This search finds the pressure for which the density of YScAlN3 (Imm2) equals 5.12 g/cm³ within 0.02 g/cm³. Calculations: PBEsol, VASP 6.6.1. We can only run the calculations at 0, 4, 8 and 12 GPa.

The first run, at 4 GPa, gives 5.00 g/cm³. The value so far is too low. Since pressure raises the density, the next setting is 8 GPa. It gives 5.09 g/cm³. The change was in the right direction but too small. A run further on, at 12 GPa, gives 5.18 g/cm³. Neighbouring settings 8 GPa and 12 GPa bracket the target of 5.12 g/cm³. Neither result is close enough. The nearer one is 8 GPa, with 5.09 g/cm³. A straight line between them meets the target at about 9.3 GPa.